To find out at which strain along [001] under uniaxial stress the volume per atom of ZrHfO4 (I4_1/a) equals 11.58 Å³ to within 0.01 Å³, a series of PBE calculations was run in Quantum ESPRESSO. Only the settings 0, +0.5, +1 and +1.5 % were available for the runs.

At +0.5 %, the first calculation gives 11.48 Å³. It is known that stretching a crystal usually gives it more volume. As the current value was too low, this pointed towards +1.5 %, and that run returned 11.58 Å³. Since this result lies within the tolerance, the search was complete after two runs.